To find out which pressure brought the lattice parameter c of TiWO5 (Pm) to 7.143 Å (within 0.009 Å), I did a series of calculations in Quantum ESPRESSO 7.5 with PBEsol. Runs were possible at 0, 2.5, 5 and 7.5 GPa and at no other settings.

The first run, at 0 GPa, gave 7.333 Å. With the result too high, I used the fact that pressure usually shortens the lattice parameters to pick the side of the next step. 2.5 GPa gave 7.259 Å. A straight line through the last two runs reached the target at about 6.4 GPa. The nearest available setting was 7.5 GPa, which gave 7.149 Å. Since that was close enough to 7.143 Å, no further runs were needed.